At what shear strain between [1-100] and [11-20] does the band gap of SiO2 (P6_3/mmc) reach 5.42 eV, within 0.01 eV? To be settled by PBEsol calculations in VASP. The available settings are 0, +1.5, +3 and +4.5 %. No runs are possible between or beyond them.

Starting at 0 % gives 5.47 eV. An end setting was used first and its value is too high. Only one side is left to search, and +1.5 % comes next, with 5.46 eV. The change was in the right direction but too small. Continued to +3 %, which gives 5.42 eV. This is close enough to 5.42 eV, so the search ends here, after three runs.